## Search over strain along [110] under uniaxial stress for a chosen band gap of GaP (zinc blende)

Question: at which strain along [110] under uniaxial stress does the band gap of GaP (zinc blende) reach 2.033 eV, within 0.040 eV? I answer it with G0W0@LDA calculations in ABINIT. Structure relaxation was done earlier, with PBEsol. Runs are possible at 0, +1.5, +3 and +4.5 % only, so I have to work with those points.

At +3 % the first run gives 1.952 eV. Too low, and the direction is unknown after one run. Second run at +4.5 %: 1.743 eV.

The value moved away from the target, so I switch to the other side, +1.5 %, and get 2.131 eV. I end the search without a match. 2.033 eV lies between the results for +1.5 % and +3 %, which are neighbours, yet both miss by more than the tolerance. +3 % comes nearest with 1.952 eV. Interpolating linearly between them, I would expect 2.033 eV at about +2.3 %.